## TiFeO3 (R-3): choice of biaxial strain in the (0001) plane for a target density

For TiFeO3 (R-3), the biaxial strain in the (0001) plane is varied until the density comes within 0.01 g/cm³ of 4.67 g/cm³. All runs use MACE-MPA-0 in MACE 0.3.16. Runs are available only at -2.4, -1.2, 0, +1.2 and +2.4 %.

The search starts at 0 %. The result there is 4.56 g/cm³.

So far the result is too low. Since stretching a crystal usually lowers its density, the search moves to −2.4 %. The value there is 4.67 g/cm³. The search ends here, after two runs. The result is within the tolerance.